Locating a crystal with a given formation energy among crystals that contain selenium

Here the search runs over 9 crystals that contain selenium, seeking a formation energy of −0.65 eV/atom within 0.05 eV/atom. We compute one candidate at a time, with LDA in VASP 6.6.1. Earlier calculations give the following values of mean nearest-neighbour distance for the candidates.

```
candidate      structure  mean nearest-neighbour distance (Å)
Bi2Sb2Te2Se3S        R3m                               2.8392
RbBaLi2Se4          I4mm                               2.7795
Mg5Zn3Te2Se6          P1                               2.4853
Ga2In2Te3Se         Fmm2                               2.7120
Bi2Sb2Te2Se3S         Cm                               2.8284
ReWSe2S2           P-6m2                               2.4435
WSeO6             P6/mmm                               1.8380
Cs2Rb2WSeO6           P3                               2.1344
In2CuAsSe2         I-4m2                               2.4871
```

We choose with a rule drawn from earlier results for crystals that contain selenium: a larger mean nearest-neighbour distance mostly means a higher formation energy.

1. The first candidate is Mg5Zn3Te2Se6, with a formation energy of −0.92 eV/atom.
2. To bring the value up, we pick Ga2In2Te3Se, whose mean nearest-neighbour distance of 2.7120 Å is larger. This yields −0.29 eV/atom.
3. Fitting a straight line to the last two results gives a mean nearest-neighbour distance of about 2.5825 Å for the target. The best match left is In2CuAsSe2, with 2.4871 Å, and it gives −0.33 eV/atom.

It is worth recording where this search finishes. The bounds on the mean nearest-neighbour distance are 2.4853 Å and 2.4871 Å, fixed by the results so far and by the guiding rule, and no untried crystal falls between them. The best we managed was −0.92 eV/atom, for Mg5Zn3Te2Se6, after three runs in total.